### Finding the strain along [100] under uniaxial stress that gives ZrHfTa2O8 (Pm) the wanted mean nearest-neighbour distance

The question here is which strain along [100] under uniaxial stress gives ZrHfTa2O8 (Pm) a mean nearest-neighbour distance of 2.062 Å, within 0.001 Å, and we settled it with r2SCAN calculations in VASP. The available runs are restricted to -4.5, -3, -1.5 and 0 %, and intermediate settings were not computed.

Starting at 0 %, we obtain 2.068 Å. The value so far is too high, and since stretching a crystal usually moves its atoms apart, the next run moved to -1.5 %, which gave 2.065 Å.

A straight line through the last two runs reaches the target at about -3.0 %. The nearest available setting is -3 %, which gives 2.062 Å. The target, 2.062 Å, is thus reached within the tolerance after three runs, and the search ends.